Finding the right biaxial strain in the (010) plane for a chosen density in Ga4As3P (Pc)

The aim is to find the biaxial strain in the (010) plane that gives Ga4As3P (Pc) a density of 4.738 g/cm³, within 0.010 g/cm³. This is worked out with a series of calculations using PET-OMat-S in UPET. The possible settings are 0, +1, +2 and +3 %. Runs at other values are not an option.

To begin with, a run at 0 % gives 4.817 g/cm³. Physics gives a clear hint here, since stretching a crystal usually lowers its density. As the value so far is too high, the next step is +1 %, which yields 4.744 g/cm³. With this result inside the tolerance, the search is complete after two runs.